The question: at which biaxial strain in the (100) plane does the band gap of Sb2Se3 (Pnma) reach 0.841 eV, within 0.030 eV? Calculations with PBE+D3(BJ) in GPAW answer it. Runs are available only at -4.5, -3, -1.5 and 0 %.

The search starts at -4.5 %, which gives 0.281 eV.
The first run used an extreme setting. Its value is too low. Only settings on one side remain. The next run uses -1.5 %. It gives 0.602 eV.
Fitting a straight line to the last two runs gives about +0.7 %. So the next run is at 0 %. It gives 0.842 eV.
That result is close enough to the target of 0.841 eV. The search stops here.